The search covers 11 crystals of three elements. Target: a mean nearest-neighbour distance of 1.9720 Å, tolerance 0.0400 Å. Each candidate is calculated separately with vdW-DF-cx in SIESTA. For guidance, the already known mean atomic mass of the candidates is tabulated below.

```
candidate  structure  mean atomic mass (u)
BaCu2S2       I4/mmm                 65.71
TaNbS5          Cmcm                 62.02
WSnSe4          P2/m                103.07
PtWS4           P2/m                 84.53
Mg2Zn5O7         R3m                 34.82
MgHgS2           R3m                 72.25
Cd6Se5S         P3m1                 91.78
ZnCoO2         P-6m2                 39.08
In4As3P         Pmm2                 89.38
Sc2AlBi3       P-6m2                123.97
CsRbCl2       P4/mmm                 72.32
```

Within crystals of three elements, earlier results link a higher mean atomic mass to a larger mean nearest-neighbour distance in most cases. The selection relies on this.

First run: TaNbS5, giving 2.3133 Å.

The last value is too high. Moving to a lower mean atomic mass, the next candidate is ZnCoO2, with 39.08 u. It gives 1.9616 Å.

This crystal satisfies the requirement, so no further candidates are checked. Total: two runs.